# Selection by surface energy among films with (10-10) faces

Which of 12 films with (10-10) faces has a surface energy of 0.633 J/m², within 0.080 J/m²? To answer this, the surface energy is computed for each candidate in turn, with LDA in VASP 6.6.1. Earlier calculations give the following values of mean nearest-neighbour distance for the candidates.

| candidate | crystal structure | film | mean nearest-neighbour distance (Å) |
|---|---|---|---|
| W2Mo(10-10) | P-3m1 | 7.7 Å | 2.564 |
| CuO(10-10) | wurtzite | 5.4 Å | 1.799 |
| InSb(10-10) | wurtzite | 11.8 Å | 2.772 |
| K2BrCl(10-10) | R-3m | 5.1 Å | 3.036 |
| AgAuSn2(10-10) | P-3m1 | 11.2 Å | 2.744 |
| Co2NiSi6(10-10) | P-3m1 | 9.7 Å | 2.264 |
| LiCu2Sn(10-10) | P6_3/mmc | 10.9 Å | 2.442 |
| TiMoN2(10-10) | P-3m1 | 4.9 Å | 2.021 |
| CoPd(10-10) | P-3m1 | 4.5 Å | 2.414 |
| CdTe(10-10) | wurtzite | 3.9 Å | 2.721 |
| MgTe(10-10) | NiAs type | 18.3 Å | 2.896 |
| Ba2TiNbS6(10-10) | P-3m1 | 5.8 Å | 2.554 |

The choice was guided by a trend found in earlier results for films with (10-10) faces: where the mean nearest-neighbour distance is larger, the surface energy is mostly lower.

For the first candidate, CoPd(10-10), the surface energy comes out as 2.121 J/m².

The result lies above the target, so MgTe(10-10), whose mean nearest-neighbour distance is larger at 2.896 Å, is calculated next. It yields 0.578 J/m².

This crystal is therefore the one sought.